Exercise: which of 14 crystals of four elements has a net spin moment per atom of 1.65 μB, within 0.07 μB? The net spin moment per atom is calculated with PBEsol in VASP, one candidate at a time. Each candidate's mean nearest-neighbour distance is known from earlier calculations and is shown in the table.

| candidate | mean nearest-neighbour distance (Å) |
|---|---|
| Zr2HfVO8 (C222) | 1.987 |
| SrTiFe2O6 (R3) | 1.981 |
| NaDyPd6O8 (Pm-3) | 2.081 |
| Nd2AlGaO6 (R-3) | 1.989 |
| Zr2HfVS8 (C222) | 2.425 |
| Cu2Ag2TeO6 (C2/m) | 1.988 |
| Ca2Ti2MnO8 (C2/m) | 1.957 |
| MnFe5Co2Pd2 (Amm2) | 2.418 |
| Hf2CoNi3Si4 (C222) | 2.356 |
| EuReBiSb (I4/mmm) | 2.940 |
| Ca2FeTeO6 (Fm-3m) | 2.135 |
| MgCdCuO3 (P3m1) | 2.013 |
| La2FeP2Se (P-6m2) | 2.559 |
| LiMg14MnO16 (P4/mmm) | 2.047 |

Earlier results for crystals of four elements show that those with a larger mean nearest-neighbour distance mostly have a larger net spin moment per atom. We use this to choose the next candidate.

The search begins with Cu2Ag2TeO6, which gives 0.00 μB. Too low. We move to a larger mean nearest-neighbour distance and choose EuReBiSb (2.940 Å). This gives 1.67 μB. So this is the crystal we wanted. The search took two runs.